Finding the biaxial strain in the (001) plane that gives Si3N4 (Fd-3m) the required mean nearest-neighbour distance

The question is at which biaxial strain in the (001) plane the mean nearest-neighbour distance of Si3N4 (Fd-3m) reaches 1.828 Å, within 0.001 Å. We answer it with MACE-MPA-0 calculations in MACE 0.3.16. Keep in mind that the calculations are available at -1.5, -0.75, 0, +0.75 and +1.5 % and at no other settings.

Run 1 is at 0 % and yields 1.823 Å.

The current value is too low, and stretching a crystal usually moves its atoms apart. This points to +0.75 % as the next setting. The run gives 1.825 Å.

A linear estimate from the last two runs puts the target near +1.88 %. We run at +1.5 %, the closest available setting, and get 1.828 Å.

That meets the target within the tolerance, which ends the search after three runs.